Notes on strain along [010] under uniaxial stress and the target mean nearest-neighbour distance of ZrTi3Si8 (Amm2)

The mean nearest-neighbour distance of ZrTi3Si8 (Amm2) should come to 2.5063 Å (tolerance 0.0006 Å). The strain along [010] under uniaxial stress is varied, and each setting is calculated with PET-MAD-S 1.6 in UPET 0.3.1. Runs can be done only at -0.8, 0, +0.8 and +1.6 %.

At 0 % the result is 2.4983 Å. Current value too low. As stretching a crystal usually moves its atoms apart, +0.8 % is the setting to try now. It gives 2.5025 Å. Straight-line estimate: +1.52 %. The run at +1.6 %, nearest to it, yields 2.5065 Å. This meets the target of 2.5063 Å. Search ends.

Each run from the steps above appears here in sequence.

| strain (%) | mean nearest-neighbour distance (Å) |
|---|---|
| 0 | 2.4983 |
| 0.8 | 2.5025 |
| 1.6 | 2.5065 |